The goal is a mean nearest-neighbour distance of 2.638 Å for GaInSe2 (I4/mcm), give or take 0.002 Å. The question is what biaxial strain in the (110) plane gets there. We use PET-OMat-S calculations in UPET 0.3.1 to find out. Runs were possible at a fixed set of settings only. These were -1.5, -0.75, 0, +0.75 and +1.5 %.

At 0 %, the calculation gives 2.655 Å. It is known that stretching a crystal usually moves its atoms apart. With the value too high, the search turns to −1.5 %. The result there is 2.637 Å.

This is close enough to the target of 2.638 Å. The search stops after two runs. To hit 2.638 Å exactly, the setting would be roughly −1.417 %, judging by interpolation between the runs.